The question is which biaxial strain in its plane brings the ionisation energy of AlCl3 (single layer) to 8.05 eV, within 0.01 eV. Calculations with PBE in Quantum ESPRESSO 7.5 answer it. The available settings are 0, +1, +2 and +3 %. No others can be run.

The search starts at +3 %. The result is 8.09 eV. The first setting lay at the edge of the range. The resulting value was too high. The search could only continue in one direction. It continued with +1 %. The value there is 8.01 eV. The linear estimate from the last two runs is about +2.0 %. The closest setting on offer is +2 %. The result is 8.05 eV. The value falls inside the tolerance. The search took three runs in all.